## Finding the biaxial strain in the (11-20) plane that gives AuPd (R-3m) a target density

Target: a density of 15.9 g/cm³ ± 0.1 g/cm³ for AuPd (R-3m). The setting varied is biaxial strain in the (11-20) plane, and each run is a PET-OMAD-S calculation in UPET 0.3.1. The available settings are limited to -3, -1.5, 0, +1.5 and +3 %.

The first run, at 0 %, gives 16.1 g/cm³.
It is known that stretching a crystal usually lowers its density. As the value at this point was too high, +3 % was chosen next and returned 15.6 g/cm³.
The last two runs, joined by a straight line, point to about +1.2 %. Taking the nearest available setting, +1.5 %, gives 15.8 g/cm³.
That lies close enough to 15.9 g/cm³, and the search stops after three runs.

For reference, the runs are summarised below in the order in which they were performed.

```
strain (%)  density (g/cm³)
0                      16.1
3                      15.6
1.5                    15.8
```